### Crystals of space group R-3c screened for a target band gap

Among 10 crystals of space group R-3c, one is sought with a band gap of 7.1 eV, within 0.3 eV. Since each band gap must be calculated with r2SCAN in VASP, the candidates are taken one by one. For all candidates, the mean atomic mass is known in advance:

```
candidate  mean atomic mass (u)
KH3F4                        15
AlH3                          8
N                            14
Ga2O3                        37
Zr3N2                        60
Ti3O2                        35
InF3                         43
Cs3Tl2Cl9                    80
Al2O3                        20
In2O3                        56
```

Since earlier results for crystals of space group R-3c show that a higher mean atomic mass mostly comes with a smaller band gap, the candidates are chosen with this in mind. The first candidate is N, and its band gap comes out as 8.0 eV. Too high. We move to a higher mean atomic mass and take Al2O3, whose mean atomic mass is 20 u. The result is 7.2 eV. This agrees with the target of 7.1 eV within the tolerance, which identifies the crystal sought after two runs.